## A search over share of Ga replaced by Si for a chosen lattice parameter c of Ga2InAs2P (P3m1)

This search concerned the share of Ga replaced by Si needed for Ga2InAs2P (P3m1) to reach a lattice parameter c of 10.094 Å, within 0.006 Å. The lattice parameter c was calculated with PBE, using the unnamed plane-wave code. Runs could be performed only at 0, 5.56, 12.5 and 25 %.

The first run, at 25 %, gave 9.890 Å. At the outermost setting the value was too low. This left the settings on one side only, and of these 12.5 % was taken next. It gave 10.076 Å. Continuing in the same direction as the last step, a run at 5.56 % gave 10.090 Å. This was within the tolerance, and the search ended there.